Sought is the pressure at which In2CuAg (Pmm2) has a density of 8.829 g/cm³, within 0.080 g/cm³. Calculations with MACE-MPA-0 in MACE 0.3.16 are used. Runs are restricted to 0, 4, 8 and 16 GPa, and no other settings can be used.

Starting at 16 GPa, the result is 9.784 g/cm³.

It is known that pressure raises the density. With the current value too high, 4 GPa was therefore chosen next, and 8.791 g/cm³ was obtained.

This result lies within the tolerance of the target value, so no further runs were made.